Search among crystals of three elements for a target mean nearest-neighbour distance

Among 14 crystals of three elements, one with a mean nearest-neighbour distance of 2.213 Å, within 0.040 Å, was sought. Each candidate was calculated in turn with PBEsol in VASP 6.6.1.

The table below lists the known mean atomic mass of each candidate.

| candidate | structure | mean atomic mass (u) |
|---|---|---|
| Al2Pt9Ge | P4/mmm | 157 |
| LaCrO3 | cubic perovskite | 48 |
| CaPd2Ge2 | I4/mmm | 80 |
| LaNbO4 | P2/c | 49 |
| CeRh2P2 | P4/nmm | 82 |
| TiZn2Ir | P4/mmm | 93 |
| YTaW4 | F-43m | 168 |
| Co5Ni2Cu | P3m1 | 59 |
| K3CoF6 | Fm-3m | 29 |
| Sc2BN3 | P3m1 | 24 |
| ZrSiGe | F222 | 64 |
| Zr2TiN3 | P2/m | 45 |
| La3LuO6 | Cm | 69 |
| TiC2O6 | C2 | 19 |

The choice was guided by earlier results for crystals of three elements, in which a higher mean atomic mass mostly went with a larger mean nearest-neighbour distance.

CaPd2Ge2 came first and gave a mean nearest-neighbour distance of 2.642 Å. Since the value exceeded the target, K3CoF6, with its lower mean atomic mass of 29 u, was taken next, giving 2.203 Å. This crystal met the target within the tolerance, so the search ended here.